Searching films that contain bismuth for a given work function

Among 13 films that contain bismuth, one with a work function of 3.7 eV is sought, within 0.1 eV. The work function comes from PBE runs in VASP, one candidate after the other. Each candidate's mean nearest-neighbour distance is already known from earlier calculations, as listed below.

| candidate | crystal structure | film | mean nearest-neighbour distance (Å) |
|---|---|---|---|
| NaLi2Bi3(110) | – | 7 Å, Li at the surface | 3.36 |
| CuAuSnBi(11-20) | P3m1 | 6.7 Å | 2.71 |
| BiSb(11-20) | – | 9 Å, Bi at the surface | 2.97 |
| TlBi2(11-20) | P6/mmm | 11.5 Å | 3.23 |
| LaBi(001) | rock salt | 10.0 Å | 3.28 |
| BiSb3Te3Se3(010) | Cm | 6.3 Å | 2.72 |
| BiSbTe3(100) | Immm | 9.1 Å | 2.91 |
| In2Ni3Bi2(110) | C2/m | 8.0 Å | 2.63 |
| La4BiSb(100) | I4mm | 4.7 Å | 3.25 |
| Au2Pd2Sn3Bi(10-10) | – | 15 Å, Bi at the surface | 2.76 |
| ZnBi(010) | Pbca | 12.2 Å | 2.70 |
| NiPdBiSb(11-20) | P3m1 | 8.3 Å | 2.60 |
| AuBi2(111) | fluorite | 8.2 Å | 3.04 |

The choice is guided by earlier results for films that contain bismuth: where the mean nearest-neighbour distance is larger, the work function is mostly smaller.

Starting with BiSb3Te3Se3(010) gives 4.7 eV. The result exceeds the target, so a crystal with a larger mean nearest-neighbour distance follows. LaBi(001), with 3.28 Å, gives 3.6 eV. This crystal meets the target of 3.7 eV, and the search ends after two runs.